Among 8 crystals that contain antimony, one with a bulk modulus of 16 GPa within 2 GPa is sought. Candidates are calculated one after another using LDA in CP2K. From earlier calculations, the candidates have the following values of mean nearest-neighbour distance.

```
candidate      structure  mean nearest-neighbour distance (Å)
Ga3InSb3As            Cm                               2.5607
SbAsI6                R3                               2.8684
AlGa2SbAs2          P3m1                               2.4646
Ga3SbAs2           I-4m2                               2.4802
ScAlSb2O6            R3m                               1.9483
InNiSb      half-Heusler                               2.6588
In2SbAs            P-4m2                               2.6816
Ni3Sn2Sb2           C2/m                               2.5521
```

The choice of candidates rests on a trend seen in earlier results for crystals that contain antimony, where a larger mean nearest-neighbour distance mostly comes with a lower bulk modulus.

Calculated first, Ni3Sn2Sb2 has a bulk modulus of 120 GPa.

A result above the target calls for a crystal with a larger mean nearest-neighbour distance. The next candidate, SbAsI6 (2.8684 Å), gives 15 GPa.

This crystal thus meets the target of 16 GPa within the tolerance and ends the search after two runs.